Problem: at which strain along [001] under uniaxial stress does the transverse strain of ScNbO4 (P2/c) reach 0.4 %, within 0.1 %? I answer this with HISS calculations in the unnamed plane-wave code. Only the following settings can be computed: -2, -1, +1 and +2 %.

My first calculation is at -2 %, and the result is 0.6 %. So far the value is too high. From physics, a crystal that is stretched in one direction usually shrinks across it. I therefore continue with +1 %, and the result is -0.3 %. From the last two points, a straight line gives roughly -1.3 %. The closest setting I can use is -1 %, and it gives 0.3 %. I am now within the tolerance of the target and stop after three runs.

I collect all of these runs in the following table, in the order in which I made them.

| strain (%) | transverse strain (%) |
|---|---|
| -2 | 0.6 |
| 1 | -0.3 |
| -1 | 0.3 |